TiSnPb2O6 (Fm-3m): biaxial strain in the (001) plane required for a target band gap

At what biaxial strain in the (001) plane does the band gap of TiSnPb2O6 (Fm-3m) come to 2.755 eV, within 0.009 eV? This is settled by calculations with r2SCAN+SOC in the unnamed code. No settings other than -2.25, -1.5, -0.75 and 0 % were accessible to the calculations.

The initial run at 0 % yields 2.809 eV. The value from the first run, made at an extreme setting, exceeds the target. With the search thus confined to one side, -1.5 % follows and gives 2.696 eV.

A straight line through the last two runs reaches the target at about -0.72 %. The nearest available setting, -0.75 %, gives 2.757 eV. With this value inside the tolerance, no further runs are needed.